**Selecting a crystal from crystals of space group P2/m by its volume per atom**

A volume per atom of 13.09 Å³, within 0.50 Å³, is the target. The 11 candidates are crystals of space group P2/m, and each is calculated individually with PBEsol in the unnamed plane-wave code.

The mean atomic mass of each candidate is already known and listed below.

| candidate | mean atomic mass (u) |
|---|---|
| MgNbMo2 | 77.3 |
| YSc2InN4 | 43.7 |
| Sc4Al2GaInN8 | 33.1 |
| Hf4Si3Ge | 108.9 |
| CrMoSi2S2 | 44.7 |
| ZnSnPb2Te4 | 138.6 |
| Al5Cu | 33.1 |
| CrMoGe2S2 | 59.6 |
| Mn3Co2Ni7 | 57.8 |
| ZnCu7 | 63.8 |
| CrMoSb4 | 105.8 |

The choice of candidates rests on earlier results for crystals of space group P2/m. In these, the volume per atom is mostly larger where the mean atomic mass is higher.

The search starts with MgNbMo2, which gives 16.40 Å³.

Since the result lies above the target, a crystal with a lower mean atomic mass is taken next: Mn3Co2Ni7, at 57.8 u, which gives 10.63 Å³.

A straight line through the last two results puts the target at a mean atomic mass of about 66.1 u. Of the crystals left, ZnCu7 comes nearest (63.8 u) and gives 11.55 Å³.

The search ended after three runs without a match. The results so far and the rule that guided the search place the wanted crystal at a mean atomic mass between 63.8 u and 77.3 u. None of the untried candidates has a mean atomic mass in that interval. The closest result was that of ZnCu7, at 11.55 Å³.